Screening crystals of space group P4/nmm for a given value of Debye temperature

Among 11 crystals of space group P4/nmm, the aim is to find a crystal with a Debye temperature of 291 K, within 10 K. The calculations use r2SCAN in VASP and treat one candidate at a time.

Earlier calculations provide the mean nearest-neighbour distance for every candidate, as listed in the table.

```
candidate  mean nearest-neighbour distance (Å)
KMgBi                                     3.22
ThNCl                                     2.63
NbSiBi                                    2.74
ThSbTe                                    3.24
BaMgSi                                    3.03
ThBiTe                                    3.27
ZrSeO                                     2.43
KMgSb                                     3.16
NbSiAs                                    2.61
ThBrN                                     2.68
CsMgBi                                    3.30
```

Since earlier results for crystals of space group P4/nmm show that those with a larger mean nearest-neighbour distance mostly have a lower Debye temperature, the mean nearest-neighbour distance of each candidate offered a guide to where its Debye temperature would lie.

1. Starting with CsMgBi, the calculation gives 141 K.
2. With the value too low, a candidate with a smaller mean nearest-neighbour distance follows. NbSiBi, whose mean nearest-neighbour distance is 2.74 Å, gives 369 K.
3. According to a straight line through the last two results, a mean nearest-neighbour distance of about 2.93 Å should meet the target. The closest of the remaining crystals is BaMgSi, with 3.03 Å, which gives 285 K.

This crystal is the one that was looked for, and the search ends after three runs.